Question: at which strain along [001] under uniaxial stress does the band gap of MgGeP2 (I-42d) come to 2.506 eV, within 0.009 eV? I answer it with HISS calculations in the unnamed plane-wave code. All structures had been relaxed with r2SCAN first. Only 0, +0.8, +1.6 and +2.4 % can be computed, so I stay with those.

Starting point 0 %. Result: 2.377 eV. Since the first run sat at an extreme setting and gave too low a value, only one direction is left to search. The next run used +0.8 %. It gave 2.438 eV. From a straight line through the last two runs: about +1.69 %. Next run at +1.6 %, the closest I can use. Result: 2.501 eV. This is close enough to 2.506 eV. The search ends after three runs.